### Matching a target density among crystals that contain zirconium

This search looked for a crystal among 11 crystals that contain zirconium whose density came to 5.599 g/cm³ within 0.100 g/cm³, calculating each candidate in turn with MACE-MPA-0 in MACE. The known values of mean atomic mass for the candidates were:

```
candidate   structure  mean atomic mass (u)
Ba3Zr2SnO9       Cmmm                  57.1
ZrHf2SiO8        Cmmm                  50.4
ZrNi2Sb      P6_3/mmc                  82.6
ZrSnPb2O6        I4mm                  72.0
Zr4HfO10         I4/m                  46.9
ZrTiCN         P4/mmm                  41.3
Zr6SiGeO16         C2                  37.7
Zr2W3N5          R-3m                  80.4
Zr2RuC       P6_3/mmc                  73.9
ZrSiSe         P4/nmm                  66.1
BaZrO3         I4/mcm                  55.3
```

Among crystals that contain zirconium, a higher mean atomic mass had mostly gone with a higher density in earlier results, and the candidates were chosen accordingly.

1. ZrNi2Sb was calculated first and gave 8.499 g/cm³.
2. Since the value was above the target, the search moved to a lower mean atomic mass with Ba3Zr2SnO9, at 57.1 u, which gave 6.258 g/cm³.
3. From the last two results, a straight line gave a mean atomic mass of roughly 49.6 u for the target. ZrHf2SiO8, with 50.4 u, was nearest among those left and gave 7.224 g/cm³.
4. Against the rule of thumb, the result for ZrHf2SiO8 lay further from the target than before. The mean atomic mass thus did not account for everything, and the search proceeded. Since the value was above the target, the search moved to a lower mean atomic mass with ZrTiCN, at 41.3 u, which gave 6.045 g/cm³.
5. A linear estimate from the last two results placed the target near a mean atomic mass of 37.9 u. The closest remaining candidate was Zr6SiGeO16, at 37.7 u, which gave 5.536 g/cm³.

This crystal was the one sought, and no further candidates were examined.